## Finding the strain along [111] under uniaxial stress that gives InP (zinc blende) a target maximum zone-centre phonon frequency without LO shift

Using GFN1-xTB in tblite, the strain along [111] under uniaxial stress was adjusted from run to run to bring the maximum zone-centre phonon frequency without LO shift of InP (zinc blende) to 336.9 cm⁻¹, within 0.6 cm⁻¹. The available settings are limited to -2, -1, 0, +1 and +2 %.

The first run, at −2 %, gives 341.2 cm⁻¹. The first run used a setting at one end of the available range, and its value was too high. Only settings on one side therefore remain, and the next is 0 %, which gives 332.5 cm⁻¹.

The last two runs, joined by a straight line, point to about −1.0 %. Taking the nearest available setting, −1 %, gives 337.0 cm⁻¹. The setting −1 % gives 337.0 cm⁻¹, which is close enough to 336.9 cm⁻¹. This concludes the search, after three runs.

Each run mentioned above appears in the table that follows, listed in the order in which it was carried out.

| strain (%) | max. phonon at Γ, no LO shift (cm⁻¹) |
|---|---|
| −2 | 341.2 |
| 0 | 332.5 |
| −1 | 337.0 |